For AlGaIn2O6 (P-6m2), the goal is a mean nearest-neighbour distance of 1.9712 Å within 0.0006 Å, and PBEsol calculations in ABINIT are used to find the strain along [0001] under uniaxial stress that achieves it. Because the runs could be performed only at 0, +0.75, +1.5 and +2.25 %, the search for the wanted value is restricted to these settings.

At 0 %, the initial run gives 1.9625 Å.

The value so far was too low. Because stretching a crystal usually moves its atoms apart, the next run used +0.75 %, which gave 1.9668 Å.

From the last two runs, a linear estimate puts the target at roughly +1.52 %. At +1.5 %, the closest setting available, the result is 1.9714 Å.

That is close enough to the target of 1.9712 Å, and the search is complete after three runs.